Screening of gold-doped crystals that contain selenium for a target maximum gap near the Fermi level

The question addressed is which of 13 gold-doped crystals that contain selenium has a maximum gap near the Fermi level of 0.705 eV, within 0.030 eV. The maximum gap near the Fermi level is calculated one candidate at a time with r2SCAN in VASP.

Earlier calculations provide the change in volume per atom of every candidate, as shown below.

```json
[
  {"candidate": "Zn2Cd4Se5S", "crystal structure": "P3m1", "defect": "Au-doped, cell of 36 atoms", "change in volume (%)": 0.491},
  {"candidate": "CdSe", "crystal structure": "zinc blende", "defect": "Au-doped, cell of 32 atoms", "change in volume (%)": -0.764},
  {"candidate": "Ag2HgSiTe2Se2", "crystal structure": "C2", "defect": "Au-doped, cell of 32 atoms", "change in volume (%)": -1.076},
  {"candidate": "ZnCd3Se4", "crystal structure": "P-43m", "defect": "Au-doped, cell of 32 atoms", "change in volume (%)": 0.706},
  {"candidate": "Cd2TeSe", "crystal structure": "R3m", "defect": "Au-doped, cell of 28 atoms", "change in volume (%)": -1.078},
  {"candidate": "Bi2SeO2", "crystal structure": "I4/mmm", "defect": "Au-doped, cell of 25 atoms", "change in volume (%)": 6.148},
  {"candidate": "Pb2TeSe", "crystal structure": "Pm", "defect": "Au-doped, cell of 24 atoms", "change in volume (%)": -2.021},
  {"candidate": "ZnCd2SeS2", "crystal structure": "Imm2", "defect": "Au-doped, cell of 30 atoms", "change in volume (%)": 0.873},
  {"candidate": "Sn2Pb4Te5Se", "crystal structure": "P3m1", "defect": "Au-doped, cell of 36 atoms", "change in volume (%)": -1.010},
  {"candidate": "Al2CdSe4", "crystal structure": "I-4", "defect": "Au-doped, cell of 35 atoms", "change in volume (%)": -0.498},
  {"candidate": "Mg2Pb4SeS5", "crystal structure": "P3m1", "defect": "Au-doped, cell of 36 atoms", "change in volume (%)": -1.275},
  {"candidate": "ZnCu2SiSe4", "crystal structure": "I-4", "defect": "Au-doped, cell of 32 atoms", "change in volume (%)": 0.770},
  {"candidate": "Cd6Se5S", "crystal structure": "R3", "defect": "Au-doped, cell of 24 atoms", "change in volume (%)": -0.933}
]
```

Among gold-doped crystals that contain selenium, a larger change in volume per atom has mostly been found together with a larger maximum gap near the Fermi level in earlier results. The choice of the next candidate is guided by this.

A first calculation was made for Au-doped Cd6Se5S, giving 0.599 eV. The value is too low. The search moves to a larger change in volume per atom. For Au-doped Al2CdSe4, with −0.498 %, the result is 1.657 eV. The last result lies above the target, which points to a crystal with a smaller change in volume per atom. Au-doped CdSe, at −0.764 %, produces 0.691 eV. The target of 0.705 eV is met by this crystal, so the search is ended here.